The exercise asked which of 14 crystals that contain gallium had a band gap of 0.61 eV, within 0.10 eV. The band gap was calculated with PBE+D3(BJ) in VASP 6.6.1, one candidate at a time. Earlier calculations had given the formation energy for every candidate. These values are collected in the following table.

| candidate | structure | formation energy (eV/atom) |
|---|---|---|
| AlGaAsN | P-6m2 | 0.45 |
| NbGaO4 | P2/m | -2.10 |
| GaAlN2 | Amm2 | -0.59 |
| Ga5In3Te2Se2S4 | P3m1 | -0.47 |
| Ga2Tl2SeS3 | P3m1 | -0.37 |
| Al4Ga2Sb3As2P | Pm | -0.20 |
| Ga2In2Se3S | Cm | -0.53 |
| Ga6TeSe3S2 | P321 | -0.56 |
| AlGa3Te2Se2 | Cm | -0.42 |
| Al2Ga3InN6 | P31m | -0.77 |
| Ga2Bi2Te3 | R-3m | -0.14 |
| NaGa2AgBr8 | Amm2 | -1.05 |
| Ba2GaAuCl8 | P4mm | -1.59 |
| GaS | rock salt | -0.52 |

The choice was guided by earlier results for crystals that contain gallium: among them, a higher formation energy mostly came with a smaller band gap.

We began with AlGa3Te2Se2 and obtained 0.47 eV. Since the value was below the target, the search moved to a lower formation energy with GaS, at -0.52 eV/atom, which gave 0.00 eV. For GaS, the result went the wrong way despite the rule of thumb. Clearly formation energy was not all that mattered, and the search continued. Since the value was below the target, the search moved to a lower formation energy with Al2Ga3InN6, at -0.77 eV/atom, which gave 2.09 eV. The linear estimate from the last two runs was a formation energy of about -0.59 eV/atom. Among the crystals left, GaAlN2, at -0.59 eV/atom, was nearest, and its calculation gave 1.56 eV. The last value exceeded the target, so Ga2In2Se3S, with its higher formation energy of -0.53 eV/atom, was calculated next, giving 0.57 eV. The value was close enough to 0.61 eV, and the search stopped with this crystal.